## Finding the share of Tl replaced by K that gives LiTlIBr (R3m) a chosen band gap

The band gap of LiTlIBr (R3m) is to be brought to 3.70 eV, within 0.09 eV, by choosing the share of Tl replaced by K. PBE calculations in VASP are used. The geometries come from an earlier relaxation with PBEsol. Calculations are available only at 0, 33.3, 66.7 and 100 %.

At 0 %, the first result is 1.91 eV. A result that is too low at an extreme setting leaves settings on one side only. The search therefore continued with 33.3 %. This run gave 2.62 eV. The target is still further on. The next run is made at 100 %. It gives 3.74 eV. This is close enough to the target. The search took three runs in all. Interpolation between the runs gives exactly 3.70 eV at about 97.6 %.